# Finding the biaxial strain in the (001) plane that gives Ba2SnO4 (I4/mmm) a chosen density

At which biaxial strain in the (001) plane does the density of Ba2SnO4 (I4/mmm) reach 6.732 g/cm³, within 0.010 g/cm³? Calculations with r2SCAN in the unnamed plane-wave code answer this. Only the settings -1.6, -0.8, 0, +0.8 and +1.6 % are available for runs.

The first run, at 0 %, gives 6.598 g/cm³. Here the value is too low, and stretching a crystal usually lowers its density. This points to -0.8 % as the next setting, which yields 6.665 g/cm³.

A straight line through the last two runs reaches the target at about -1.60 %. The nearest available setting is -1.6 %, which gives 6.733 g/cm³. Since this falls within the tolerance, the search is complete after three runs.